**BaMg14Ga (Amm2): setting the mean nearest-neighbour distance by biaxial strain in the (010) plane**

For BaMg14Ga (Amm2), we search for the biaxial strain in the (010) plane that gives a mean nearest-neighbour distance of 3.0215 Å, with a tolerance of 0.0010 Å. The calculations use LDA in VASP 6.6.1. Runs can only be done at the following settings: -1, -0.5, 0, +0.5 and +1 %.

We start at +1 % and get 3.0310 Å. We know that stretching a crystal usually moves its atoms apart. With the current value too high, that points towards 0 %, and the run there gives 3.0218 Å. That falls within the tolerance, so the search is finished.